# Finding the share of Hf replaced by Zr that gives Hf3VN4 (Cmmm) a chosen density

In this search, the setting that changes is the share of Hf replaced by Zr, and the goal is a density of 8.7 g/cm³ for Hf3VN4 (Cmmm), within 0.3 g/cm³. All runs use PBEsol in the unnamed code. It helps to keep in mind that the calculations cover just 0, 33.3, 66.7 and 100 %, and nothing beyond these settings.

The search opens at 100 %, with a result of 7.1 g/cm³. The first run already used a setting at one end of the available range, and its result came out too low. That leaves only settings on one side to try, so the next run uses 66.7 %. It gives 8.8 g/cm³.

The value now falls within the accepted range around the target, so the search is complete after two runs. An interpolation between the runs suggests that the value would be exactly 8.7 g/cm³ at about 68.7 %.